Search over biaxial strain in the (001) plane for GaInP2 (P-4m2): the mean nearest-neighbour distance should come to 2.445 Å within 0.002 Å. Calculations: GFN1-xTB, tblite 0.8.0. Runs are limited to -2, -1, 0, +1 and +2 %.

Initial setting +2 % gives 2.478 Å. Current value: too high. It is known that stretching a crystal usually moves its atoms apart. This points to +1 % as the next setting, and it gives 2.470 Å. The last two points put the target near -2.1 % on a straight line. Run at -2 %, the nearest available, gives 2.446 Å. -2 % gives 2.446 Å, within tolerance. Search done after three runs.